This section searches for the biaxial strain in the (100) plane that gives MnFe2Ni9 (Cmmm) a maximum atomic spin moment of 3.159 μB, with a tolerance of 0.008 μB. All runs use PBE, as implemented in FLEUR MaX-R8.1. All calculations start from structures relaxed with PBEsol. Calculations are available only at -1.5, 0, +1.5 and +3 %.

The search begins at 0 %, with a result of 3.183 μB. The result is too high. With only one point the direction is unknown, so the next run is at +3 %, giving 3.268 μB. A straight line through the last two runs reaches the target at about -0.8 %. The nearest available setting is -1.5 %, which gives 3.141 μB. Since 3.159 μB falls between the results for the neighbouring settings -1.5 % and 0 %, and neither result is within the tolerance, no setting is accepted. The closest is -1.5 %, with 3.141 μB. A straight line through both results meets the target at about -0.9 %.